The question is which of 11 crystals of space group Im-3m has a shear modulus within 2 GPa of 44 GPa. Calculations with MACE-MPA-0 in MACE are made for one candidate after another. The table below lists the mean nearest-neighbour distance for each candidate. The values come from earlier calculations.

```
candidate    mean nearest-neighbour distance (Å)
Mn3FeNi12                                   2.51
Ti4Al6Co7                                   2.48
Ca3Au8                                      2.88
Ta7W                                        2.86
Ga4CoIr3                                    2.62
Al7Ni3                                      2.45
Ti4Co7Si6                                   2.39
GeAs3                                       2.72
Zn3Ni12Ge                                   2.52
Ba4TiSn3O12                                 2.23
Ba4Hf3NbO12                                 2.26
```

Among crystals of space group Im-3m, a larger mean nearest-neighbour distance mostly goes with a lower shear modulus, as earlier results show. The search uses this to choose the next candidate.

Beginning with Ca3Au8, the calculated shear modulus is 10 GPa. Since the result is too low, Ga4CoIr3 is chosen next for its smaller mean nearest-neighbour distance of 2.62 Å. It yields 49 GPa. Line through the last two results: mean nearest-neighbour distance ≈ 2.65 Å. Nearest candidate left is GeAs3 at 2.72 Å. It gives 44 GPa. This crystal is therefore the one that was sought.